## Mg5ZnO6 (Cmmm): setting the volume per atom through the choice of biaxial strain in the (001) plane

Which biaxial strain in the (001) plane brings the volume per atom of Mg5ZnO6 (Cmmm) to 9.57 Å³, within 0.01 Å³? Calculations with rigid-ion Morse in LAMMPS can answer this. It should be said that the calculations are restricted to -1, -0.5, 0, +0.5 and +1 %.

At 0 %, the calculation gives 9.45 Å³.

Because stretching a crystal usually gives it more volume, and the current value is too low, the appropriate next step is +1 %. The run there gives 9.57 Å³.

The result is within the tolerance, which ends the search after two runs.